**Which pressure gives SiGe (zinc blende) the minimum direct gap I want**

I wanted the pressure at which SiGe (zinc blende) has a minimum direct gap of 2.13 eV, to within 0.02 eV. To find it, I ran LDA in CP2K 2026.2. I have 0, 1, 2, 3 and 4 GPa to choose from when setting up runs, and nothing in between.

At 1 GPa the result is 2.26 eV.

Too high so far. With only one point the direction is unclear, so the second run is at 3 GPa, giving 2.51 eV.

From a linear estimate over the last two runs, the target should be near 0.0 GPa. The nearest setting I can use is 0 GPa: 2.13 eV.

That is within the tolerance, so the search ends here.